This section determines the share of Mg replaced by Zn for which MgO (rock salt) has a bulk modulus of 161 GPa, with a tolerance of 1 GPa. The calculations were done with VASP at the PBEsol level. Only the settings 0, 25, 50, 75 and 100 % can be run.

At 25 %, the calculated value is 168 GPa. The value lies above the target. To fix the direction, a further run at 75 % is made. It gives 180 GPa. The result moved away from the target. A run on the opposite side, at 0 %, yields 161 GPa. This meets the target of 161 GPa within the tolerance, and the search stops here.

The runs described above are listed below in the order in which they were performed.

| share replaced (%) | bulk modulus (GPa) |
|---|---|
| 25 | 168 |
| 75 | 180 |
| 0 | 161 |